# Locating a crystal with a set ionisation energy among films with (11-20) faces that contain arsenic

Sought: one of 8 films with (11-20) faces that contain arsenic with an ionisation energy of 5.494 eV, within 0.030 eV. Candidates are calculated one at a time with r2SCAN in VASP 6.6.1.

Earlier calculations provide the mean nearest-neighbour distance listed below for each candidate.

\begin{tabular}{lrrr}
\hline
candidate & crystal structure & film & mean nearest-neighbour distance (Å) \\
\hline
AlGaAsP(11-20) & P3m1 & 7.9 Å & 2.358 \\
In2AsP(11-20) & R3m & 8.5 Å & 2.556 \\
AlGaSbAs(11-20) & R3m & 8.3 Å & 2.491 \\
AlCdAsSe(11-20) & R3m & 4.1 Å & 2.428 \\
Ga2In3Sb2As3(11-20) & R3m & 8.6 Å & 2.580 \\
Al3Ga2As5(11-20) & R3m & 6.0 Å & 2.437 \\
SbAs(11-20) & R3m & 6.1 Å & 2.563 \\
BaAgAs(11-20) & P6\_3/mmc & 4.6 Å & 2.778 \\
\hline
\end{tabular}

For films with (11-20) faces that contain arsenic, earlier results link a larger mean nearest-neighbour distance to a lower ionisation energy in most cases. The choice follows this rule.

1. The search starts with BaAgAs(11-20), which gives 3.445 eV.
2. The result lies below the target, so AlCdAsSe(11-20) is tried next, as its mean nearest-neighbour distance is smaller (2.428 Å). It gives 5.982 eV.
3. Drawing a straight line through the two most recent results points to a mean nearest-neighbour distance of roughly 2.495 Å. Among the candidates left, AlGaSbAs(11-20) lies closest, at 2.491 Å, and its calculation returned 5.146 eV.
4. Following a linear estimate, the target should lie at a mean nearest-neighbour distance of about 2.465 Å. No remaining crystal is closer to this than Al3Ga2As5(11-20), at 2.437 Å. Its result is 5.501 eV.

This is within the tolerance, and the search stops at this crystal after four runs.